# Matching a target band gap among crystals of space group R-3

To find which of 12 crystals of space group R-3 came to a band gap of 2.811 eV, within 0.200 eV, candidates were calculated singly in Quantum ESPRESSO 7.5 with LDA.

The formation energy of each candidate, known from earlier calculations, was as follows.

```json
[
  {"candidate": "Al2O3", "formation energy (eV/atom)": -3.3501},
  {"candidate": "MgSiO3", "formation energy (eV/atom)": -3.1574},
  {"candidate": "Li2MoSnO6", "formation energy (eV/atom)": -2.2268},
  {"candidate": "AlGaO3", "formation energy (eV/atom)": -2.8085},
  {"candidate": "Al10CoMo", "formation energy (eV/atom)": -0.1379},
  {"candidate": "AuRuC2O6", "formation energy (eV/atom)": -1.0502},
  {"candidate": "ZnSiO3", "formation energy (eV/atom)": -2.5507},
  {"candidate": "GaAuC2O6", "formation energy (eV/atom)": -1.3573},
  {"candidate": "CaBe3O8", "formation energy (eV/atom)": -1.8262},
  {"candidate": "LiNbO3", "formation energy (eV/atom)": -2.8775},
  {"candidate": "Li2TiMoO6", "formation energy (eV/atom)": -2.6885},
  {"candidate": "Li2NbSbO6", "formation energy (eV/atom)": -2.4213}
]
```

In earlier results for crystals of space group R-3, those with a higher formation energy tended to have a smaller band gap. Candidates were chosen with this in mind. The first candidate was GaAuC2O6, whose band gap came out as 1.358 eV. A candidate with a lower formation energy was needed because the result was too low. CaBe3O8, with -1.8262 eV/atom, gave 1.940 eV. Drawing a straight line through the previous two results pointed to a formation energy of about -2.5279 eV/atom. Among those left, ZnSiO3 (-2.5507 eV/atom) was closest. Its result was 4.244 eV. A straight line through the last two results put the target at a formation energy of about -2.1001 eV/atom. Of the remaining candidates, Li2MoSnO6 came nearest, at -2.2268 eV/atom, and it gave 2.449 eV. Taking a linear estimate through the two latest results, the target corresponded to a formation energy of about -2.2921 eV/atom. Li2NbSbO6 came nearest with -2.4213 eV/atom and gave 2.926 eV. This crystal matched the target of 2.811 eV, and the search was ended after five runs.